Which biaxial strain in the (001) plane gives NbC (rock salt) a Fermi velocity of 7.84 ×10⁵ m/s, to within 0.01 ×10⁵ m/s? This is determined by calculations with PBE in CP2K. Calculations are limited to 0, +0.75, +1.5 and +2.25 %.

The search begins at 0 %, which gives 8.04 ×10⁵ m/s.

Too high at the extreme setting, so the next run moves inward. At +1.5 % the result is 7.84 ×10⁵ m/s. This is within the tolerance, and the search ends after two runs.